Which of 10 crystals of space group P6/mmm has a maximum atomic spin moment of 1.479 μB, within 0.090 μB? We calculate the maximum atomic spin moment for one candidate at a time with PBE in SIESTA. Each candidate's density of states near the Fermi level, taken from earlier calculations:

| candidate | DOS within 0.2 eV of the Fermi level (states/eV per atom) |
|---|---|
| FeGe | 0.789 |
| LaFe3Sn2 | 0.838 |
| ScFe5 | 0.878 |
| LaCo5 | 1.633 |
| LaNi5 | 1.016 |
| LaRu3Sn2 | 1.139 |
| Zn4FeCu | 0.481 |
| Cs2Mn3SeN2 | 0.472 |
| ScNi5 | 1.021 |
| TiGa2 | 0.976 |

In crystals of space group P6/mmm, a higher density of states near the Fermi level tends to come with a smaller maximum atomic spin moment. Earlier results show this, and it steers the next pick.

1. We start with LaNi5, which gives 0.320 μB.
2. That is too low. So we take a crystal with a lower density of states near the Fermi level: FeGe, at 0.789 states/eV per atom. It gives 1.510 μB.

So this crystal is the one. The search took two runs.